### Looking through films with (010) faces for a set electron affinity

Which of 14 films with (010) faces has an electron affinity of 4.27 eV, within 0.10 eV? The electron affinity is calculated with revTPSS in VASP, one candidate at a time. The crystal structures were relaxed beforehand with r2SCAN. For each candidate, the band gap comes from earlier calculations. They are listed below.

<table>
<tr><th>candidate</th><th>crystal structure</th><th>film</th><th>band gap (eV)</th></tr>
<tr><td>Sr2PdO3(010)</td><td>Immm</td><td>8.0 Å</td><td>0.229</td></tr>
<tr><td>KClO3(010)</td><td>P2_1/m</td><td>8.4 Å</td><td>5.511</td></tr>
<tr><td>ScTaO4(010)</td><td>P-1</td><td>10.2 Å</td><td>2.524</td></tr>
<tr><td>CaC2(010)</td><td>C2/c</td><td>8.2 Å</td><td>2.277</td></tr>
<tr><td>In3AsP2(010)</td><td>Imm2</td><td>18.9 Å</td><td>0.772</td></tr>
<tr><td>In3Sb2As(010)</td><td>Imm2</td><td>6.8 Å</td><td>0.340</td></tr>
<tr><td>Y2Si2O7(010)</td><td>P2_1/c</td><td>16.2 Å</td><td>4.462</td></tr>
<tr><td>Sc3AlInN5(010)</td><td>Imm2</td><td>6.7 Å</td><td>0.959</td></tr>
<tr><td>Mg3SnPb2Se6(010)</td><td>C2/m</td><td>18.5 Å</td><td>0.495</td></tr>
<tr><td>V2O5(010)</td><td>Pmmn</td><td>17.5 Å</td><td>1.070</td></tr>
<tr><td>Al2GaAs2P(010)</td><td>Imm2</td><td>17.8 Å</td><td>1.020</td></tr>
<tr><td>PbSO3(010)</td><td>P2_1/m</td><td>8.0 Å</td><td>2.725</td></tr>
<tr><td>Cd3Se2S(010)</td><td>Cmc2_1</td><td>11.0 Å</td><td>1.425</td></tr>
<tr><td>PbF2(010)</td><td>Pnma</td><td>7.7 Å</td><td>4.561</td></tr>
</table>

Past calculations on films with (010) faces point to a trend. A larger band gap mostly comes with a smaller electron affinity. This guides the choice of candidates.

The first candidate is CaC2(010). Its electron affinity comes out at 3.10 eV.

The result is too low. The next pick is In3AsP2(010), with a smaller band gap of 0.772 eV. It returns 4.24 eV.

The result falls within the tolerance. This is the crystal the search set out to find.